Adjustment of share of Bi replaced by Cu to meet a mean nearest-neighbour distance specification for In2Au3SnBi3 (P3m1)

Target: a mean nearest-neighbour distance of 2.8637 Å for In2Au3SnBi3 (P3m1), within 0.0300 Å. The setting varied is share of Bi replaced by Cu, and the mean nearest-neighbour distance is calculated with PBE using VASP. Only the following settings can be checked: 0, 33.3, 66.7 and 100 %.

Run 1 was made at 33.3 % and gave 2.8019 Å.

Too low. With only one point the direction is unclear, so 100 % was tried next, giving 2.6586 Å.

A straight line through the last two runs reaches the target at about 5 %. The nearest available setting is 0 %, which gives 2.9328 Å.

Since the results for 0 % and 33.3 % enclose the target of 2.8637 Å and both lie outside the tolerance, no available setting works. Of the two, 33.3 % is closer, giving 2.8019 Å. A straight line between them meets the target near 18 %.